The aim is a volume per atom of 10.5 Å³ for TaNbN2 (P31m), with a tolerance of 0.1 Å³. The required share of Nb replaced by V is located by a series of PBE calculations in VASP 6.6.1. The settings considered here are restricted to 0, 33.3, 66.7 and 100 %.

Starting at 0 %, the calculation gives 11.5 Å³. Since the result at the outermost setting already exceeded the target, only settings on one side were left. The calculation was then repeated with 66.7 %, which gave 10.9 Å³.

Since the target was approached but not reached, the setting is moved further, to 100 %, resulting in 10.5 Å³. The result is therefore sufficiently close to the target of 10.5 Å³, and no further runs were needed.